Finding the pressure that gives TiSiC2 (P6_3mc) the maximum zone-centre phonon frequency without LO shift we want

To find the pressure at which the maximum zone-centre phonon frequency without LO shift of TiSiC2 (P6_3mc) comes to 832.7 cm⁻¹ (within 3.0 cm⁻¹), I did a series of PBE calculations with Quantum ESPRESSO 7.5. Only 0, 4, 8 and 12 GPa are available as settings for these runs.

Starting at 0 GPa, the calculation gave 781.9 cm⁻¹. Because the starting run was at the edge of the settings and fell short, the candidates narrowed to one side. Running 4 GPa gave 800.9 cm⁻¹. A linear estimate from the last two runs gives about 10.7 GPa. Running at 12 GPa, the nearest setting available, gave 833.2 cm⁻¹. That was close enough, so the search ended after three runs.